At which biaxial strain in the (0001) plane does IrMo (R-3m) have a Fermi velocity of 6.068 ×10⁵ m/s? A deviation of up to 0.030 ×10⁵ m/s is accepted. The search uses r2SCAN calculations run in the unnamed plane-wave code. The set of accessible settings is limited to 0, +1.5, +3 and +4.5 %.

A first run at 0 % gives 6.622 ×10⁵ m/s.
Run 1 used the outermost setting. The value was above the target. Settings past this end do not exist. The search therefore continues inward with +3 %. This run gives 6.331 ×10⁵ m/s.
A linear estimate from the last two runs gives about +5.7 %. The closest setting available is +4.5 %. The run there gives 6.047 ×10⁵ m/s.
The setting +4.5 % gives 6.047 ×10⁵ m/s. The target is met after three runs.

The following table gives every run described so far. The rows follow the order in which the runs were made.

```
strain (%)  mean Fermi velocity (×10⁵ m/s)
0                                    6.622
3                                    6.331
4.5                                  6.047
```